**Selecting from crystals of space group R3m by minimum optical phonon frequency**

Using GFN1-xTB in tblite 0.8.0, candidates from 15 crystals of space group R3m are calculated one after another to find a minimum optical phonon frequency of 43.8 cm⁻¹, within 3.0 cm⁻¹. Earlier calculations give the volume per atom of each candidate, as listed below.

| candidate | volume per atom (Å³) |
|---|---|
| GaAlP2 | 21.937 |
| In5AsP4 | 26.863 |
| Al2In5As3P4 | 25.020 |
| AlGa3TlAs5 | 25.415 |
| TiSi3C4 | 11.283 |
| Al2GaInBP5 | 20.669 |
| HfTi3C3N | 10.098 |
| Ga2In3AsP4 | 24.654 |
| Al5As4P | 21.581 |
| In5P4N | 24.808 |
| Ga5SbAs4 | 25.072 |
| Al3In2P5 | 23.375 |
| Si4SnC5 | 11.661 |
| Si6SnC | 19.766 |
| AlGa3InP5 | 22.795 |

In earlier results for crystals of space group R3m, the minimum optical phonon frequency is mostly lower where the volume per atom is larger. This is used to choose the next candidate. The search opens with Si4SnC5, which gives 87.5 cm⁻¹. Since the result is above the target, the next candidate has a larger volume per atom. The choice is Si6SnC (19.766 Å³), which gives 67.8 cm⁻¹. Too high. Next comes Ga2In3AsP4, whose volume per atom is larger, at 24.654 Å³, and its result is 35.8 cm⁻¹. A straight line through the last two results puts the target at a volume per atom of about 23.432 Å³. Of those left, Al3In2P5 comes nearest (23.375 Å³), and it gives 36.0 cm⁻¹. This is too low, so a crystal with a smaller volume per atom is next: Al5As4P, with 21.581 Å³. It gives 39.2 cm⁻¹. Drawing a straight line through the two latest results gives a volume per atom of about 19.002 Å³. Among the remaining crystals, Al2GaInBP5 (20.669 Å³) is nearest, with a result of 43.1 cm⁻¹. Its value matches the target of 43.8 cm⁻¹ within the tolerance, so the search ends here.